## Selecting from crystals that contain indium by Young's modulus

We have 11 crystals that contain indium and want one with a Young's modulus of 271.9 GPa, within 10.0 GPa. The Young's modulus is calculated for one candidate at a time, with PET-OMat-S using UPET 0.3.1.

Each candidate's formation energy has been calculated before, and the values are summarised below.

| candidate | structure | formation energy (eV/atom) |
|---|---|---|
| Y6ScInN8 | P2/m | -1.54 |
| GaIn2SbP2 | P3m1 | -0.14 |
| MgMn6InC2 | Fm-3m | -0.06 |
| La6In2CN | Fm-3m | -0.64 |
| MnIn2FeCu4 | R-3m | 0.13 |
| Sc3In2N5 | C2/m | -1.04 |
| Zn2In2Se3S | P4/mmm | -0.41 |
| ScAl2InN4 | P2/m | -0.94 |
| Sc7InN8 | R-3m | -1.68 |
| Al2InSb2As | I-4m2 | -0.20 |
| GaInBAs3 | Imm2 | 0.03 |

The choice is guided by earlier results for crystals that contain indium. In these, a higher formation energy mostly comes with a lower Young's modulus. We begin with MnIn2FeCu4. Its Young's modulus comes out as 68.4 GPa. That is too low, so the next candidate should have a lower formation energy: Sc3In2N5, at -1.04 eV/atom. It gives 268.6 GPa. This crystal therefore meets the target, and the search stops after two runs.